Finding the share of Hf replaced by Ti that gives Hf8C5 (R-3m) the wanted density of states near the Fermi level

We need the share of Hf replaced by Ti that brings the density of states near the Fermi level of Hf8C5 (R-3m) to 0.495 states/eV per atom, within 0.006 states/eV per atom. Runs are made with WC in FLEUR MaX-R8.1. Geometry relaxation was done with a different method, r2SCAN, before these calculations. The run grid is fixed at 0, 12.5, 50, 75 and 100 %. Points between these settings cannot be run.

The first run is at 12.5 %. It gives 0.430 states/eV per atom. Below target. We try 0 % to learn which way to move. It gives 0.412 states/eV per atom. A straight line through the last two runs reaches the target at about 58 %. The nearest available setting is 50 %. It gives 0.477 states/eV per atom. A linear estimate puts the target near 64 %. The run at 75 %, the nearest available, gives 0.491 states/eV per atom. The result is close enough to 0.495 states/eV per atom. The search ends here, after four runs.